Using GPAW 26.7.0 with PBE0@PBE, we search for the biaxial strain in the (0001) plane at which the band gap of MoS2 (R3m) comes to 1.901 eV within 0.005 eV. The crystal structures had been relaxed beforehand with PBE+D3(BJ). Runs are only possible at the following settings: -1.5, -0.75, 0, +0.75 and +1.5 %.

The first run, at +1.5 %, gives 1.765 eV. With the first run already at an end of the range and its value too low, there was just one direction left to go. Moving that way to +0.75 % gave 1.869 eV.

We are heading in the right direction but are not there yet. A run at -0.75 %, further along, gives 1.916 eV. From a linear estimate based on the last two runs, the target lies at about -0.27 %. Running at 0 %, the nearest available setting, yields 1.891 eV. This search finds no suitable setting. The closest result is 1.891 eV, from 0 %, and it belongs to the neighbouring pair -0.75 % and 0 %, whose results lie on either side of the target of 1.901 eV without either being within the tolerance. A straight line between them reaches the target at roughly -0.30 %.